## Search over thickness of a film with (100) faces for a target electron affinity of Cs2SnBrCl5 (I4mm)

This search looks for the thickness of a film with (100) faces at which Cs2SnBrCl5 (I4mm) reaches an electron affinity of 4.437 eV, within 0.030 eV. I ran the calculations with r2SCAN in VASP. The geometries come from a prior relaxation with PBEsol. In this setup, runs are possible only at 3.7, 7.4, 11.1 and 14.8 Å.

I began with a run at 7.4 Å, which gave 4.270 eV. With the value too low and only one run done, I chose 11.1 Å as a probe. It gave 4.455 eV. The result lies within the tolerance of the target, so no further runs are needed.